For BaCaTi2O6 (P4/mmm), the aim is to locate the strain along [001] under uniaxial stress at which the mean nearest-neighbour distance equals 2.1175 Å within 0.0008 Å. The runs below were done with PBEsol in Quantum ESPRESSO 7.5. Calculations for this entry are available only at -2, -1, 0, +1 and +2 %.

The search begins at 0 %, where the result is 2.1142 Å. Given that stretching a crystal usually moves its atoms apart, a result that is too low calls for a move toward +2 %. The run there gives 2.1194 Å. A straight line through the last two runs reaches the target at about +1.3 %. The nearest available setting is +1 %, which gives 2.1175 Å. With this the result falls inside the tolerance, so no further runs are needed.

The table that follows lists each of these runs in turn, in the order they were made.

| strain (%) | mean nearest-neighbour distance (Å) |
|---|---|
| 0 | 2.1142 |
| 2 | 2.1194 |
| 1 | 2.1175 |